Our question concerns HfO2 (P4_2/nmc): which pressure yields a density of 11.07 g/cm³ within 0.02 g/cm³? We proceed by running PBEsol calculations in Quantum ESPRESSO. Calculations are available only at 0, 2.5, 5 and 7.5 GPa, so the answer has to be one of these settings.

We begin at 0 GPa and obtain 10.69 g/cm³. Because pressure raises the density and the current value is too low, the search moves to 5 GPa. The result there is 10.95 g/cm³. The linear estimate from the last two runs is about 7.3 GPa. The nearest setting we can use is 7.5 GPa, giving 11.07 g/cm³. Since this is within the tolerance of the target value, the search is complete after three runs.